Searching films that contain silicon for a target work function

Which of 9 films that contain silicon has a work function of 4.12 eV, within 0.02 eV? We calculate the work function one candidate at a time with PBE in Quantum ESPRESSO 7.5.

Earlier work has given us the mean nearest-neighbour distance for all candidates, shown in the following table.

```
candidate,crystal structure,film,mean nearest-neighbour distance (Å)
Al2Si(10-10),CdI2 type,12.3 Å,2.688
PdW2Si2Ge(010),–,"8 Å, Pd at the surface",2.616
Pt2SiGe(010),P2_1/m,7.4 Å,2.414
Ni2SiGe(001),P2_1/m,17.3 Å,2.313
Co2NiSi6(100),Immm,3.8 Å,2.298
HfSi(010),Pnma,5.7 Å,2.542
CoMoSi(100),Pnma,12.1 Å,2.351
Ti2PdPtSi2(100),Pmn2_1,3.8 Å,2.506
LaIr2Si2(100),I4/mmm,6.2 Å,2.531
```

For films that contain silicon, earlier results suggest a simple guide: a larger mean nearest-neighbour distance usually comes with a smaller work function.

For HfSi(010), the first candidate, we obtain 3.81 eV. We need to go up, so we try a smaller mean nearest-neighbour distance: Pt2SiGe(010) at 2.414 Å, which gives 4.70 eV. Linear estimate from the last two results: a mean nearest-neighbour distance of about 2.497 Å. The nearest remaining candidate is Ti2PdPtSi2(100), with 2.506 Å, and it gives 4.47 eV. Since the result is above the target, we pick a crystal with a larger mean nearest-neighbour distance, namely LaIr2Si2(100) (2.531 Å). It gives 4.11 eV. This crystal is the one we were looking for, and the search stops here.